**Tuning the volume per atom of GaN (P4_2/mnm) by share of Ga replaced by Al**

At which share of Ga replaced by Al does the volume per atom of GaN (P4_2/mnm) reach 11.67 Å³, within 0.05 Å³? Calculations with PBEsol in the unnamed plane-wave code answer this. The settings open to calculation are 0, 25, 50, 75 and 100 %, and no others.

First run at 100 %: 10.89 Å³. Run one, at the limit of the range, gave too low a value, which leaves the settings on one side. Of these, 50 % is next and yields 11.40 Å³. A linear estimate through the last two results gives about 24 %. Nearest available is 25 %: 11.65 Å³. This is within the tolerance. The search is complete after three runs.

The following table collects the runs in the sequence in which they were performed.

| share replaced (%) | volume per atom (Å³) |
|---|---|
| 100 | 10.89 |
| 50 | 11.40 |
| 25 | 11.65 |